This search targets a density of 6.3 g/cm³ (within 0.1 g/cm³) for LaScO3 (P3m1) by varying the pressure. All runs use PBEsol in GPAW 26.7.0. Calculations were feasible at 0, 4, 8 and 16 GPa and at no other setting.

My first run, at 0 GPa, gives 5.7 g/cm³. At this point my result was too low. It is known that pressure raises the density, so the next setting I chose was 4 GPa, and it yielded 5.9 g/cm³. The last step helped but did not go far enough. A run further on, at 16 GPa, yields 6.3 g/cm³. I reach the target at 16 GPa with 6.3 g/cm³, after three runs in total.